# Searching among crystals that contain aluminium for a chosen formation energy

The question is which of 10 crystals that contain aluminium has a formation energy of -0.348 eV/atom, to within 0.080 eV/atom. Candidates are calculated one after the other with SevenNet-l3i5 in SevenNet. The following table gives the known mean atomic mass of each candidate.

```
candidate,structure,mean atomic mass (u)
TaAl2,fluorite,78.3
Al2CoCu,Pmn2_1,44.1
LaScAl2O6,P-3m1,33.4
AlGa3Sb4,P-43m,90.4
AlIn4SbAs4,Cm,90.8
AlInO3,R32,38.0
Al5In2P7,I-4m2,41.5
ScAlCdTe4,I-4,99.2
NbAl4Mo,F222,49.5
Al6CoRu3,P3m1,52.4
```

In crystals that contain aluminium, the formation energy has mostly increased with the mean atomic mass in earlier results. The search relies on this tendency when choosing candidates.

The search starts with Al5In2P7, which gives -0.520 eV/atom. Too low a value calls for a higher mean atomic mass. The candidate Al2CoCu, with 44.1 u, is calculated next and gives -0.376 eV/atom. This crystal is therefore the one sought, and the search ends.